## The strain along [0001] under uniaxial stress at which MgZn3O4 (P3m1) reaches a given band gap

This part of the data set asks at which strain along [0001] under uniaxial stress the band gap of MgZn3O4 (P3m1) reaches 1.30 eV, within 0.01 eV. The answer comes from calculations with PBEsol in SIESTA. Calculations exist at -2, -1, 0, +1 and +2 %. Settings in between were not run.

At 0 %, the first calculation gives 1.28 eV. Since the value is too low and the direction is not yet known, a second run is made at +2 %. The result is 1.23 eV. A linear estimate from the last two runs gives about -0.8 %. The next run is therefore at -1 %, the nearest available setting, and the result is 1.30 eV. With 1.30 eV at -1 %, the target of 1.30 eV is reached after three runs.